For Li2O (antifluorite), the biaxial strain in the (111) plane that gives a volume per atom of 8.0 Å³ within 0.1 Å³ is determined with PBE+D3(BJ), using Quantum ESPRESSO. Runs are restricted to -2, -1, 0, +1 and +2 %.

The first run, at 0 %, gives 7.7 Å³.

The value obtained so far is too low. Since stretching a crystal usually gives it more volume, +1 % was run next, and 7.8 Å³ was obtained.

A straight-line estimate through the last two points gives about +3.0 %. The nearest available setting is +2 %, and it yields 8.0 Å³.

With this, 8.0 Å³ is reached within the tolerance, and no further setting is tried.